Selecting from crystals of space group R3m by density

We searched 12 crystals of space group R3m for one with a density of 5.948 g/cm³, to within 0.100 g/cm³. Candidates were calculated one after the other with MACE-MPA-0+D3(BJ) in MACE.

The mean atomic mass of every candidate is known in advance and is listed below.

| candidate | mean atomic mass (u) |
|---|---|
| AlGaIn3N5 | 51.1 |
| Zn2Cd2Te3Se | 102.2 |
| ZrSnPb2O6 | 72.0 |
| Zn2Ga2CdO6 | 43.5 |
| MgZnSe2 | 61.9 |
| Mg5Zn3Se8 | 59.3 |
| InTlP2 | 95.3 |
| SiC | 20.0 |
| MgZn2Ga2O6 | 35.5 |
| BiSbTe3 | 142.7 |
| Ga2In2AsP3 | 67.1 |
| Ca2ZrSnO6 | 38.6 |

In earlier results for crystals of space group R3m, the mean atomic mass and the density mostly rise together, so that a higher mean atomic mass goes with a higher density. We use this to pick candidates.

1. The first candidate is Ga2In2AsP3, whose density comes out as 4.707 g/cm³.
2. This is below the target, so we turned to InTlP2, whose mean atomic mass of 95.3 u is higher. Its result is 5.979 g/cm³.

That matches the target of 5.948 g/cm³, so this is the crystal sought, found after two runs.